**Screening crystals that contain arsenic for a target effective hole mass**

This search looks for a crystal with an effective hole mass of 0.081 mₑ, within 0.007 mₑ, among 10 crystals that contain arsenic. Each candidate in turn gets a PBE+D3 calculation in CP2K 2026.2. Before these calculations, we relax all crystal structures with PBE.

From earlier calculations, the band gap of every candidate is already known:

| candidate | structure | band gap (eV) |
|---|---|---|
| Al4As3P | Pc | 1.504 |
| Al2Ga2InAs5 | Cm | 0.497 |
| Ga3AlAs4 | P-43m | 0.452 |
| Al6GaAs6P | Imm2 | 1.443 |
| Al5As4P | R3m | 1.557 |
| LiGaAsI | R3m | 0.669 |
| AlInBAs2P | C222_1 | 0.512 |
| Al4AsP3 | R3m | 1.388 |
| Al3GaIn2As6 | Cm | 0.498 |
| Al4SbAsP2 | Cm | 0.844 |

For crystals that contain arsenic, earlier results indicate that the band gap and the effective hole mass mostly rise together. The search therefore picks candidates by their band gap.

1. We start with LiGaAsI, which gives 0.156 mₑ.
2. Since the value is too high, the next choice is Ga3AlAs4, with a smaller band gap of 0.452 eV. The calculation returns 0.077 mₑ.

This meets the target of 0.081 mₑ, and the search stops after two runs.